A sequence of runs with GFN1-xTB in tblite is carried out to identify the biaxial strain in the (0001) plane at which the density of Si2GeSn (R3m) equals 4.31 g/cm³ within 0.01 g/cm³. The settings considered here are restricted to -3.6, -2.4, -1.2 and 0 %.

Starting at 0 %, the calculation gives 4.18 g/cm³.

It is known that stretching a crystal usually lowers its density. With the current value too low, the calculation was therefore repeated at −2.4 %, which yielded 4.31 g/cm³.

With this value, the target of 4.31 g/cm³ is met within the tolerance, so the search was ended after two runs.